### Band gap of ZnO (wurtzite) as a function of thickness of a film with (10-10) faces

This search determines the thickness of a film with (10-10) faces that gives ZnO (wurtzite) a band gap of 0.86 eV within 0.02 eV. Each run is a PBE calculation in Quantum ESPRESSO. No runs can be made at settings other than 5.7, 8.5, 11.4 and 14.2 Å.

The initial run is at 8.5 Å. It gives 1.05 eV. This is above the target, and one run does not show which direction lowers it, so a second run is made at 14.2 Å. It gives 0.86 eV. The value falls inside the tolerance, which ends the search.